The question is at which biaxial strain in the (001) plane the maximum atomic spin moment of AlFe2B2 (Cmmm) reaches 1.21 μB, within 0.01 μB. Calculations with PBEsol in GPAW 26.7.0 answer it. The available settings are limited to 0, +0.8, +1.6 and +2.4 %.

At +0.8 %, the first run gives 1.18 μB.

The first value lies below the target. One run cannot tell which way to move. A second run at +1.6 % gives 1.15 μB.

A straight line through the last two runs reaches the target at about 0.00 %. The nearest available setting is 0 %. It gives 1.21 μB.

This value is close enough to 1.21 μB. The search ends after three runs.